The mean nearest-neighbour distance of MnRhSb (half-Heusler) as a function of thickness of a film with (110) faces

Problem: determine the thickness of a film with (110) faces that gives MnRhSb (half-Heusler) a mean nearest-neighbour distance of 2.612 Å ± 0.002 Å. Method: SevenNet-0, as run in SevenNet. Calculations are available only at the following settings: 4.2, 6.4, 8.5 and 10.6 Å.

The search starts at 8.5 Å. The result there is 2.607 Å. The value is too low. To learn which way it moves, a second run is made at 10.6 Å, and the result is 2.612 Å. This agrees with the target of 2.612 Å to within the tolerance, which ends the search after two runs.